The task is to find the biaxial strain in the (0001) plane at which the volume per atom of HfSiC2 (R3m) reaches 13.35 Å³, within 0.06 Å³. This is determined by calculations with PBEsol in VASP. Permitted settings for the runs: -3, -1.5, 0, +1.5 and +3 %.

The search starts at 0 %, with a result of 12.95 Å³. The last value is too low. Because stretching a crystal usually gives it more volume, the search moves to +1.5 %. The result there is 13.23 Å³.

The result moved toward the target without reaching it, so the setting is taken further to +3 %, giving 13.51 Å³. Settings +1.5 % and +3 % are adjacent among those available, and the target of 13.35 Å³ lies between their results. Neither result is within the tolerance. The closest is that of +1.5 %, at 13.23 Å³. Linear interpolation between the two results reaches 13.35 Å³ at about +2.1 %.